The following runs, performed with PBE in GPAW, seek the pressure that brings the density of InAu (Cmmm) to 12.539 g/cm³, with a tolerance of 0.040 g/cm³. Calculations are available only at the following settings: 0, 1.5, 3, 4.5 and 6 GPa.

The initial setting is 0 GPa, and the corresponding result is 11.917 g/cm³. So far the result is too low. It is known that pressure raises the density. The search therefore moves to 3 GPa, which yields 12.625 g/cm³.

The target thus lies between the results at 0 GPa and 3 GPa, so the next run is made at 1.5 GPa, between the two. It gives 12.403 g/cm³. Although the target of 12.539 g/cm³ lies between the results for 1.5 GPa and 3 GPa, two adjacent settings, neither result is within the tolerance, and no further setting remains. Of the two, 3 GPa is closer, with 12.625 g/cm³. A linear estimate places the target at about 2.4 GPa.